# A search through crystals of three elements for a specific band gap

The question is which of 12 crystals of three elements has a band gap of 4.5 eV, within 0.1 eV. The band gap is calculated with r2SCAN in the unnamed plane-wave code, one candidate at a time. From earlier calculations we already know the shortest interatomic distance of each candidate:

```
candidate                   shortest distance (Å)
GaCuSe2 (chalcopyrite)                       2.41
KNbO3 (P4mm)                                 1.84
LuCuSe2 (R-3m)                               2.71
Na2PdH4 (I4/mmm)                             1.64
ZnSiP2 (chalcopyrite)                        2.26
PbTiO3 (cubic perovskite)                    1.97
NaNbO3 (cubic perovskite)                    1.97
Li2PdO3 (C2/m)                               2.01
ZnSnP2 (chalcopyrite)                        2.38
BiVO4 (I4_1/a)                               1.72
CsOH (Cmc2_1)                                0.97
TlCdBr3 (cubic perovskite)                   2.73
```

Among crystals of three elements, a larger shortest interatomic distance has mostly gone together with a smaller band gap in earlier results, and we can use that to pick candidates.

First up is ZnSiP2, with a band gap of 1.6 eV. The result is below the target, so I moved to a crystal with a smaller shortest interatomic distance, namely CsOH (0.97 Å). That gives 4.5 eV. So this crystal is the one, found after two runs.